At which strain along [010] under uniaxial stress does the static permittivity of MgZnO2 (C2/m) reach 17.6, within 0.2? This was determined by PBEsol calculations in the unnamed code. Calculations are available only at 0, +1, +2 and +3 %.

The search begins at 0 %, where the result is 16.8. The value from the first run, taken at an end of the range, was too low. Since the search cannot go further in that direction, it proceeds to +1 %, where the value is 17.3. A straight line through the last two runs reaches the target at about +1.6 %. The nearest available setting, +2 %, gives 18.1. The results for +1 % and +2 %, which are neighbours among the available settings, lie on opposite sides of 17.6, and neither is within the tolerance. The closest result is that of +1 %, namely 17.3. Drawing a straight line between the two results, the target is met at about +1.4 %.